### Screening crystals that contain cobalt for a prescribed formation energy

Among 12 crystals that contain cobalt, we look for one with a formation energy of -0.5381 eV/atom within 0.0200 eV/atom. The formation energy is calculated for one candidate at a time with LDA in VASP 6.6.1.

The table gives the known mean atomic mass for every candidate.

| candidate | structure | mean atomic mass (u) |
|---|---|---|
| CoGe | zinc blende | 65.78 |
| Co5CuSn6 | P-3m1 | 89.21 |
| CoPt2Si6 | Immm | 68.62 |
| Co2IrSi6 | P-3m1 | 53.18 |
| NbAlCo6 | P4/mmm | 59.19 |
| ZrCo6Si2Ge4 | P-6m2 | 60.89 |
| CoPdSi2 | Pmc2_1 | 55.38 |
| CoPtRu2Si8 | P2/m | 56.74 |
| CoWSi | P3_112 | 90.29 |
| Co2IBr3 | P-6m2 | 80.75 |
| TiTaCo6 | P4/mmm | 72.80 |
| Ti2TaCo6Pt3 | Pmm2 | 101.29 |

Earlier results for crystals that contain cobalt show that those with a higher mean atomic mass mostly have a higher formation energy. This guides the choice among the candidates. The first calculation, for CoWSi, gives -0.1688 eV/atom. The value lies above the target. The next choice is TiTaCo6, with a lower mean atomic mass of 72.80 u. It gives -0.3543 eV/atom. The last two results, joined by a straight line, point to a mean atomic mass of about 55.47 u. CoPdSi2 is nearest among those left (55.38 u) and gives -0.6702 eV/atom. From a straight line through the last two results, the target lies at a mean atomic mass of about 62.66 u. The next candidate is ZrCo6Si2Ge4, with 60.89 u. Its result is -0.5544 eV/atom. This value is within the tolerance. The search ends with this crystal, after four runs.